**Finding a crystal with a given effective electron mass among crystals that contain silicon**

Here is our question. Which of 10 crystals that contain silicon has an effective electron mass of 0.30 mₑ, within 0.01 mₑ? We calculate the effective electron mass for one candidate at a time, using r2SCAN in VASP. All structures had been relaxed in advance. That relaxation used PBEsol, a different method. For each candidate, the band gap has been calculated before. These values are collected below.

```
candidate	band gap (eV)
SnSiO4 (I4_1md)	3.1
SiSnSe4 (C2)	1.3
SnSiO4 (C222_1)	3.6
Si4Ge5Sn (Cm)	0.5
Tl2HgSiTe4 (I-42m)	0.5
SiGeCO6 (P2)	5.1
Ge2SiN4 (Cc)	3.0
SiGeSn2O8 (Cmmm)	2.2
Y2SiGeO7 (C2/m)	5.1
Li2SiSnCO7 (P2_1/m)	4.0
```

The band gap is a good guide here. For crystals that contain silicon, earlier results show that a larger band gap mostly means a larger effective electron mass. We choose candidates with this in mind.

We start with Y2SiGeO7. The calculation gives 0.49 mₑ. The result is above what we want. We turn to SnSiO4 (I4_1md), which has a smaller band gap of 3.1 eV. Its calculation gives 0.30 mₑ. This crystal fits. The search is over.